Tuning the volume per atom of AlGa2As3 (P3m1) by strain along [11-20] under uniaxial stress

For AlGa2As3 (P3m1), which strain along [11-20] under uniaxial stress gives a volume per atom of 23.12 Å³ within 0.02 Å³? Calculations with PBEsol in GPAW decide. Restriction: the setting is limited to -1, 0, +1 and +2 %.

The first run is at 0 % and gives 23.01 Å³. Result so far: too low. Known relation: stretching a crystal usually gives it more volume. Next setting accordingly: +2 %. Value: 23.23 Å³. The linear estimate is about +1.0 %, and the nearest setting available is +1 %. It gives 23.12 Å³. The result lies within the tolerance around the target 23.12 Å³. The search stops after three runs.

All runs described above are listed below in the order in which they were made.

```
strain (%)	volume per atom (Å³)
0	23.01
2	23.23
1	23.12
```